## Search over biaxial strain in the (010) plane for a target density in TiReMo2S8 (Pmm2)

For TiReMo2S8 (Pmm2), we vary the biaxial strain in the (010) plane until the density matches 5.42 g/cm³ within 0.01 g/cm³. All runs use PBE+D3(BJ) in the unnamed plane-wave code. The available settings are limited to -1, -0.5, 0, +0.5 and +1 %.

At 0 %, the first calculation yields 5.52 g/cm³. The current value is too high. Since stretching a crystal usually lowers its density, the next run uses +0.5 % and gives 5.47 g/cm³. The last two runs define a straight line that meets the target at about +1.00 %. We therefore calculate at +1 %, the nearest option, which gives 5.42 g/cm³. This value is within the tolerance, which ends the search.

The next table records the complete sequence of runs described in this section, in the order in which we made them.

| strain (%) | density (g/cm³) |
|---|---|
| 0 | 5.52 |
| 0.5 | 5.47 |
| 1 | 5.42 |